**BiSbTe3 (single layer): biaxial strain in its plane required for a specified ionisation energy**

Target: an ionisation energy of 4.98 eV for BiSbTe3 (single layer), within 0.03 eV. Setting varied: biaxial strain in its plane. Each run is calculated with PBEsol in GPAW. The workflow accepts -3, -1.5, 0, +1.5 and +3 % as settings and no others.

The search starts at 0 %, where the result is 5.15 eV. With one result too high and no direction known, the next run goes to -3 %. It gives 4.81 eV. Drawing a straight line through the last two results puts the target near -1.5 %. The next run uses -1.5 % and gives 4.99 eV. The target of 4.98 eV is met within the tolerance after three runs.